Films that contain phosphorus with a desired work function

The target is a work function of 4.859 eV within 0.030 eV. Candidates are 10 films that contain phosphorus, calculated successively with PBE in VASP 6.6.1. From earlier calculations, the candidates have the following mean nearest-neighbour distances:

```
candidate       crystal structure                    film  mean nearest-neighbour distance (Å)
Al2PN(10-10)                 R-3m                   4.6 Å                               2.0046
Ga2SbAsP2(100)               Imm2                   7.8 Å                               2.4654
GaBP2(100)                  P-4m2                   8.8 Å                               2.1126
B2PN(11-20)                   R3m                   4.4 Å                               1.6165
Mo2AsP(100)                Pmn2_1                   6.6 Å                               2.4075
NaMnP(100)                 P4/nmm                   5.6 Å                               2.5119
In5As3P2(001)                   –  14 Å, P at the surface                               2.7655
Fe3Sb4P2(010)                   –  10 Å, P at the surface                               2.3624
Ru2AsP(010)                Pmc2_1                  12.9 Å                               2.2933
Cu2PBr(11-20)                 R3m                   3.6 Å                               2.2166
```

The choice is guided by earlier results for films that contain phosphorus: those with a larger mean nearest-neighbour distance mostly have a smaller work function.

In5As3P2(001) is tried first, with a work function of 4.513 eV.

Too low. A smaller mean nearest-neighbour distance is needed, so NaMnP(100) (mean nearest-neighbour distance 2.5119 Å) is calculated, giving 3.145 eV.

Contrary to the rule of thumb, NaMnP(100) moved the result away from the target. The mean nearest-neighbour distance alone does not decide, and the search goes on. Since the value lies below the target, we turn to Al2PN(10-10), whose mean nearest-neighbour distance is smaller at 2.0046 Å. It gives 4.858 eV.

With this result, the crystal matching 4.859 eV is found.